To find the share of Si replaced by Al that gives Ni3PtSi4 (R3) a lattice parameter c of 8.057 Å (within 0.008 Å), I ran UPET with PET-OMat-S at several settings. Keep in mind that the settings are limited to 0, 6.25, 12.5 and 25 %.

First I tried 25 %. The result was 8.162 Å. My first run was at an end of the range. The value came out too high. That leaves settings on one side only, so I moved to 12.5 %. It gives 8.102 Å. Right direction, not far enough. I moved on to 6.25 %, and got 8.052 Å. This lies within the tolerance of the target. The search took three runs. Interpolating between runs, exactly 8.057 Å would be reached at about 6.88 %.